Which of 11 crystals that contain selenium has a minimum direct gap of 1.81 eV, within 0.10 eV? We calculate the minimum direct gap for one candidate at a time with PBE0 in VASP. The structures used here come from a prior relaxation with PBE.

The mean atomic mass is already known for each candidate and is listed below.

```
candidate     structure  mean atomic mass (u)
Hg5Te3Se2         I-4m2                 154.4
Hg3SeS2            P3m1                 124.1
MgHg3Se2S2         P3m1                 106.0
Sc2GeTe2Se2        Imm2                  82.2
AlAgSeS      I2_12_12_1                  61.5
Mg2Zn3SeS4          R3m                  45.2
HgPbSeS            P3m1                 129.7
Zn2Hg2SeS3         P3m1                  88.4
Zn3PbTe2SeS          Cm                  96.2
MgHgTeSe           Pmm2                 107.9
Sc2SeO2          I4/mmm                  40.2
```

The choice is guided by earlier results for crystals that contain selenium: those whose mean atomic mass is higher mostly have a minimum direct gap that is smaller.

First up is Mg2Zn3SeS4, which gives 3.55 eV. Too high, so a higher mean atomic mass is called for. The next choice is MgHg3Se2S2, at 106.0 u, and it yields 1.22 eV. The last two results, joined by a straight line, suggest a mean atomic mass of about 90.6 u. The closest remaining match is Zn2Hg2SeS3, with 88.4 u, giving 1.16 eV. This moves away from the target despite the rule of thumb, a reminder that the mean atomic mass is only a rough guide. We continue with Zn2Hg2SeS3 set aside. With the result below the target, we try AlAgSeS, whose mean atomic mass of 61.5 u is lower. Its result is 3.30 eV. A linear estimate from the last two results points to a mean atomic mass near 80.2 u. The nearest remaining candidate is Sc2GeTe2Se2, at 82.2 u, which yields 1.75 eV. That makes it the crystal the search was after, and it ends after five runs.